Among 16 crystals that contain cadmium, the workflow searches for one with a shear modulus of 29.1 GPa within 2.0 GPa. The shear modulus is obtained from SevenNet-l3i5 calculations in SevenNet, one candidate at a time.

Earlier calculations provide the formation energy for every candidate, as shown in the following table.

```
candidate,structure,formation energy (eV/atom)
Lu2CdSiO6,R-3,-2.744
Mg3CdHg2Te6,Pm,-0.571
Cd6Te3Se2S,Cm,-0.532
ZnCdSnO4,Imma,-1.290
ZnCd2CuO4,P3m1,-0.905
HfTiCd2O6,R3,-2.370
Cd4Te3Se,P-43m,-0.503
MnCdS2,P-3m1,-0.505
Cd6Se5S,R3,-0.626
In2CdTe2Se2,C2,-0.487
Ga3InCd2O8,R-3m,-1.581
Mg2ZnCdSe4,P4/mmm,-0.809
CdAu3P6,C2,-0.124
In2CdSnO6,P-6m2,-1.296
Mg2ZnCdS4,P4/mmm,-0.932
Zn2Cd2Se3S,Pm,-0.661
```

For crystals that contain cadmium, earlier results indicate that the shear modulus is mostly lower where the formation energy is higher. The search uses this to decide which candidate to try.

Starting with Mg3CdHg2Te6, the calculated shear modulus is 11.2 GPa.

The result is below the target. The search therefore moves to a crystal with a lower formation energy, In2CdSnO6 (−1.296 eV/atom), which gives 27.1 GPa.

With this result inside the tolerance, the crystal is identified, and the workflow stops after two runs.